To determine the thickness of a film with (010) faces at which Zn2BeSeS2 (Imm2) attains an ionisation energy of 5.829 eV, within 0.002 eV, a series of PBEsol calculations was carried out in GPAW. Calculations are available only at 5.6, 11.1, 16.7 and 22.2 Å, so the search is confined to these settings.

At 11.1 Å, the initial run yields 5.823 eV. The result lies below the target. To find out which way to go, a further run at 5.6 Å was performed, which gives 5.686 eV. A step in the opposite direction, to 16.7 Å, yields 5.829 eV. This lies within the tolerance, and the search ended there.

All runs mentioned in the preceding account are summarized below in their original order.

```
thickness (Å),ionisation energy (eV)
11.1,5.823
5.6,5.686
16.7,5.829
```